r2SCAN+D3(BJ) calculations in VASP are used to find the biaxial strain in the (001) plane at which the in-plane stress of CuBr2 (C2/m) equals 0.522 GPa to within 0.100 GPa. Runs are available at -1.6, -0.8, +0.8 and +1.6 % and at no other settings.

A first calculation at -0.8 % returns -0.530 GPa. The value obtained so far is too low. Since more stretching needs more tensile stress, the next run uses +1.6 %, which gives 0.990 GPa. A straight line through the last two runs reaches the target at about +0.86 %. The nearest available setting is +0.8 %, which gives 0.515 GPa. This is within the tolerance, so the search is complete.

All runs discussed so far are collected in the following table, in the order they were carried out.

| strain (%) | in-plane stress (GPa) |
|---|---|
| -0.8 | -0.530 |
| 1.6 | 0.990 |
| 0.8 | 0.515 |